This search looked for a crystal among 11 crystals of space group P3m1 whose elastic constant C13 was 29.2 GPa to within 5.0 GPa. Each candidate was calculated separately with MACE-MPA-0 in MACE 0.3.16.

The following values of mean nearest-neighbour distance, one per candidate, came from earlier calculations.

```
candidate    mean nearest-neighbour distance (Å)
Ta3Nb3V2N8                                2.1828
Hg4SeS3                                   2.6124
AlGa5Sb3As3                               2.5444
NiAuPdSn                                  2.5478
ZnCdO2                                    2.0484
Mg4SiSn3N8                                1.9560
LiInTeSe                                  2.8396
Ta3Cr3C4                                  2.0807
AlRhIr                                    2.5453
Co2CuW                                    2.5169
TiTa2SiC4                                 1.9906
```

In earlier results for crystals of space group P3m1, a lower elastic constant C13 was mostly found where the mean nearest-neighbour distance was larger. This trend guided the search. Ta3Cr3C4 was calculated first and gave 164.4 GPa. The result was above the target, so the next candidate had a larger mean nearest-neighbour distance. This was LiInTeSe (2.8396 Å), which gave 12.5 GPa. Since the last result fell short of the target, Hg4SeS3 was tried next, as its mean nearest-neighbour distance of 2.6124 Å was smaller. It gave 31.0 GPa. This crystal was accepted as the one sought, which ended the search.